**Dependence of the volume per atom of Ti2Co2NiSi4 (P3m1) on biaxial strain in the (11-20) plane**

Aim: to find the biaxial strain in the (11-20) plane at which the volume per atom of Ti2Co2NiSi4 (P3m1) reaches 13.714 Å³, within 0.020 Å³. Method: MACE-MPA-0 calculations in MACE. No setting other than -1.5, -0.75, 0, +0.75 and +1.5 % can be used in the runs.

At -0.75 % the first result is 13.772 Å³.

At this stage the result is too high, and stretching a crystal usually gives it more volume. Setting -1.5 % is therefore run next. It gives 13.671 Å³.

The target of 13.714 Å³ falls between the results for -1.5 % and -0.75 %, which are neighbouring settings, and no available setting lies between them. Both results miss the tolerance. The better of the two is -1.5 %, with 13.671 Å³, and a straight-line estimate puts the target at about -1.18 %.